Searching crystals of space group P3m1 that contain nitrogen for a target density of states near the Fermi level

We search 10 crystals of space group P3m1 that contain nitrogen for one with a density of states near the Fermi level of 0.181 states/eV per atom, within 0.010 states/eV per atom. Each candidate is calculated in turn with rVV10 in VASP. For guidance, the table below gives the known mean atomic mass of each candidate.

| candidate | mean atomic mass (u) |
|---|---|
| AlBAsN | 31.7 |
| TaNbN | 96.0 |
| ZrHfNb2N4 | 63.9 |
| Ga2PN | 46.1 |
| ZrTaNb2N4 | 64.3 |
| ZrNb2WN4 | 64.6 |
| Ga3InSbN3 | 61.0 |
| ZrNb2VN4 | 48.0 |
| AlBSbN | 43.4 |
| AlBPN | 20.7 |

Earlier work on crystals of space group P3m1 that contain nitrogen shows that their densities of states near the Fermi level mostly grow with their mean atomic masses, so the mean atomic mass of a candidate is a fair guide to its density of states near the Fermi level.

For ZrHfNb2N4, the first candidate, the density of states near the Fermi level is 0.307 states/eV per atom. Too high, so we pick a lower mean atomic mass. For AlBSbN, with 43.4 u, we get 0.178 states/eV per atom. This crystal meets the target of 0.181 states/eV per atom, so the search stops after two runs.